To identify which of 10 crystals that contain selenium has a band gap of 1.45 eV within 0.06 eV, we calculate the candidates one at a time with PW91 in Quantum ESPRESSO. Before these calculations, the crystal structures are relaxed with PBE.

The table collects the mean atomic mass of the candidates, which we know before starting.

```
candidate          mean atomic mass (u)
CdHg4Se5 (I-4m2)                  131.0
HfSe2 (P4_2/nmc)                  112.1
MgZn4Se2S3 (R3m)                   54.0
Hg3TeSeS (P3m1)                   140.1
NbAu3Se4 (P-43m)                  125.0
CdPb4Se5 (I-4m2)                  133.6
Te5Se (C2)                        119.5
NbAu3SeS3 (R3m)                   107.4
AlAgSeS (Cc)                       61.5
NbAu3Se2S2 (Cmm2)                 113.2
```

In earlier results for crystals that contain selenium, the band gap is mostly smaller where the mean atomic mass is higher. This guides which candidate we examine next.

A first calculation for CdHg4Se5 gives 0.00 eV.

The value falls short of the target, and we choose MgZn4Se2S3, whose mean atomic mass is lower at 54.0 u. It gives 1.40 eV.

This crystal meets the requirement, and no further candidates need checking.